Which of 13 crystals that contain silicon has an effective hole mass of 1.66 mₑ, within 0.07 mₑ, is examined here with r2SCAN in VASP 6.6.1, the effective hole mass being calculated for one candidate at a time. For each candidate, the band gap obtained in earlier calculations is given in the table below.

| candidate | structure | band gap (eV) |
|---|---|---|
| Si2GeO6 | C2/c | 4.49 |
| Cd4Si3GeAs4P4 | P1 | 1.33 |
| Cd2SiSnP4 | I-4 | 1.59 |
| SiC | wurtzite | 2.66 |
| SiGeSn4O8 | P3m1 | 1.44 |
| MgCuAgSiSe4 | I-4 | 1.14 |
| TiSiO4 | Pmmm | 1.65 |
| TiSiO4 | P2_1/c | 1.93 |
| SrAu2SiS4 | I222 | 1.35 |
| Mg2TiSiO6 | R3 | 3.91 |
| ZrHfSi2O8 | Amm2 | 3.58 |
| Si2Ge | Imma | 0.65 |
| NbAlSi2O8 | I-4m2 | 3.61 |

Among crystals that contain silicon, a larger band gap has been found in earlier results to go mostly with a larger effective hole mass, and the selection was guided accordingly. Calculation of SrAu2SiS4 as the first candidate yields 0.53 mₑ. This result is too low, so a crystal with a larger band gap is taken next: ZrHfSi2O8, with a band gap of 3.58 eV. It gives 1.49 mₑ. A straight-line estimate through the latest two results gives a band gap of about 3.97 eV. Of the candidates not yet calculated, Mg2TiSiO6 lies nearest, at 3.91 eV, and yields 1.62 mₑ. The target of 1.66 mₑ is reached within the tolerance, and the search was completed after three runs with this crystal.